Locating the pressure at which Al2CoAg (Heusler) reaches a set change in volume per atom

Question: at which pressure does the change in volume per atom of Al2CoAg (Heusler) reach -1.711 %, within 0.200 %? We answer it with calculations using r2SCAN in VASP. The available settings are 2.5, 5, 7.5 and 10 GPa. There are no runs at any other setting.

The first calculation, at 5 GPa, yields -3.062 %.
Too low, and one run alone gives no direction. At 2.5 GPa the result is -1.595 %.
That is close enough to -1.711 %, within the tolerance, so the search ends after two runs.
Between the runs, interpolation puts exactly -1.711 % at roughly 2.70 GPa.